Determination of the pressure that sets the band gap of Cs2AgBiBr6 (Fm-3m)

The aim is to find the pressure at which Cs2AgBiBr6 (Fm-3m) has a band gap of 1.26 eV, within 0.02 eV. The band gap is calculated with TM in VASP. The available settings are restricted to 0, 2, 4 and 6 GPa.

A first calculation at 0 GPa gives 1.42 eV. Because the starting setting lies at the edge of the range and its result is too high, the remaining settings all lie on one side. Of these, 4 GPa is run next and yields 1.22 eV. The target lies between the results at 0 GPa and 4 GPa, so the next run is at 2 GPa, between them. It gives 1.31 eV. The search stops here without success. 1.26 eV falls between the results for 2 GPa and 4 GPa, which are adjacent settings, and neither comes within the tolerance. The nearest value, 1.22 eV, belongs to 4 GPa. Interpolating linearly gives about 3.1 GPa for the target.